Determination of the biaxial strain in the (001) plane that yields a prescribed density of states near the Fermi level in Al5Co3 (Pm)

At which biaxial strain in the (001) plane does the density of states near the Fermi level of Al5Co3 (Pm) come to 0.689 states/eV per atom, within 0.005 states/eV per atom? This is determined below with PBEsol in SIESTA 5.4.2. The settings considered here are restricted to -2, -1, 0, +1 and +2 %.

The search is begun at +1 %, where 0.674 states/eV per atom is found.

The result falls short of the target. A second run, at 0 %, is needed to establish the direction, and it gives 0.648 states/eV per atom.

A linear estimate from the last two runs places the target near +1.6 %. The closest setting available is +2 %, and it yields 0.700 states/eV per atom.

The results for +1 % and +2 % lie on either side of 0.689 states/eV per atom, and no other settings are available between them. Since both miss the tolerance, the search is concluded without success. The closer result, 0.700 states/eV per atom, belongs to +2 %, and a linear estimate places the target near +1.6 %.